The question is which thickness of a film with (001) faces gives BeAu (P2_13) a density of states near the Fermi level of 0.387 states/eV per atom, to within 0.009 states/eV per atom. I answered it with PBE+SOC calculations in the unnamed plane-wave code. Relaxation was done separately, with PBEsol. Runs are only available at 4.7, 7, 9.3 and 11.6 Å.

Starting at 9.3 Å: 0.254 states/eV per atom.

That falls short, and the direction isn't clear from one run. At 11.6 Å I get 0.215 states/eV per atom.

Wrong way. Going to the other side, 4.7 Å gives 0.389 states/eV per atom.

This hits the target: 0.389 states/eV per atom at 4.7 Å, after three runs in total.